To find the biaxial strain in the (100) plane at which the minimum direct gap of NaLiAl2O4 (Pc) comes to 6.19 eV, give or take 0.02 eV, I did a series of HSE06@PBE runs in GPAW. The crystal structures were relaxed with PBE before these calculations. Runs are possible at -2, -1, 0, +1 and +2 % and at no other settings.

The first run, at -1 %, gives 6.12 eV. That is too low, and one run does not show which way to go, so I tried 0 %. It gives 6.05 eV. A straight line through the last two runs reaches the target at about -2.0 %. The nearest setting available is -2 %, which gives 6.19 eV. This lies within the tolerance, which ends the search after three runs.